# Search among films with (11-20) faces that contain tellurium for a given work function

Candidates are 11 films with (11-20) faces that contain tellurium. Want work function at 3.75 eV, within 0.03 eV. PBEsol in VASP, one at a time. Mean nearest-neighbour distance of the candidates, from earlier calculations:

```
candidate         crystal structure                     film  mean nearest-neighbour distance (Å)
ZrTe(11-20)               NiAs type                    5.5 Å                               2.8183
Pt2Te2SeS(11-20)               P3m1                    3.9 Å                               2.4335
Bi4Te3(11-20)                  R-3m                   11.2 Å                               3.0075
Ni3TeSe2(11-20)                   –  10 Å, Te at the surface                               2.3474
Ti7Te2S5(11-20)                   –  11 Å, Te at the surface                               2.4689
CrPtTe2(11-20)                P-3m1                    4.2 Å                               2.6357
NiCuTeSe(11-20)                 R3m                    5.5 Å                               2.4108
MnCrTe2(11-20)                P-3m1                    6.1 Å                               2.6621
GaInTe2(11-20)                 R-3m                    6.3 Å                               2.8062
MnTe(11-20)               NiAs type                    6.2 Å                               2.6644
Ni2TeSe(11-20)                    –   8 Å, Se at the surface                               2.4404
```

For films with (11-20) faces that contain tellurium, a larger mean nearest-neighbour distance mostly goes with a smaller work function. That is from earlier results. We use it to pick the next candidate.

Ni3TeSe2(11-20) first. Result: 4.59 eV.

The value is too high. With a larger mean nearest-neighbour distance of 2.8183 Å, ZrTe(11-20) is next and gives 3.73 eV.

So this crystal meets the target of 3.75 eV. Search finished after two runs.